## Finding the strain along [001] under uniaxial stress that gives Sb4Te3S3 (C2/m) a chosen transverse strain

What strain along [001] under uniaxial stress gives Sb4Te3S3 (C2/m) a transverse strain of -0.714 %, within 0.070 %? PBE+D3(BJ) calculations in VASP 6.6.1 provide the answer. Calculations are available only at -2.4, -1.2, +1.2 and +2.4 %.

A first run at -1.2 % yields 0.376 %. The value so far is too high. Since a crystal that is stretched in one direction usually shrinks across it, the next setting is +2.4 %, which gives -0.738 %. The result is within the tolerance, and no further run is needed. Interpolating between the runs gives about +2.32 % for exactly -0.714 %.